We want to find the biaxial strain in the (100) plane that brings the density of Nb4N5 (I4/m) to 7.654 g/cm³, with a tolerance of 0.020 g/cm³, using PBE calculations in Quantum ESPRESSO. In this exercise the calculations can be carried out only at the settings -4.5, -3, -1.5 and 0 %, so the answer must be chosen from among these values.

A first calculation at 0 % yields 7.196 g/cm³. At this stage the value is too low. It is known that stretching a crystal usually lowers its density, and so the setting -3 % should bring the value closer to the target. The run gives 7.518 g/cm³. If the last two results are joined by a straight line, the target falls at about -4.3 %. We calculate at -4.5 %, the available setting nearest to it, and get 7.661 g/cm³. The result is within the tolerance of the target, so we stop here, having made three runs.

The runs discussed so far are gathered here, listed in the order in which they were performed.

```
strain (%)  density (g/cm³)
0                     7.196
-3                    7.518
-4.5                  7.661
```